For ZnSiN2 (P3m1), we look for the thickness of a film with (11-20) faces that brings the ionisation energy to 5.25 eV, allowing a deviation of 0.02 eV, and we do so by running PBEsol+D3(BJ) calculations in GPAW. The geometries entering these calculations come from a prior relaxation with PBEsol. The only settings at which we can run the calculation are 4.6, 6.1, 7.6 and 9.1 Å.

We begin at 4.6 Å, where the calculation yields 5.65 eV. A value that is too high at an end of the range tells us which way to go, since settings exist on one side only. The next step is 6.1 Å, and this run gives 5.45 eV. Since the last step helped but did not reach the target, we go further, to 9.1 Å, where the calculation gives 5.17 eV. With the target enclosed by the runs at 6.1 Å and 9.1 Å, we choose 7.6 Å, which lies between them, and the calculation gives 5.24 eV. Since this is within the tolerance of the target, the search ends at this point.